## The pressure that gives LiSbS2 (Pmmm) a chosen mean nearest-neighbour distance

The question here is at which pressure the mean nearest-neighbour distance of LiSbS2 (Pmmm) reaches 2.3704 Å, within 0.0050 Å. It is answered with LDA calculations in SIESTA. For this question the available runs cover 0, 2, 4 and 8 GPa only.

The search begins at 0 GPa, where the result is 2.4272 Å. The value so far is too high, and since pressure usually brings the atoms closer together, the next setting to try is 4 GPa, which gives 2.3703 Å. This meets the target of 2.3704 Å within the tolerance, and the search is complete.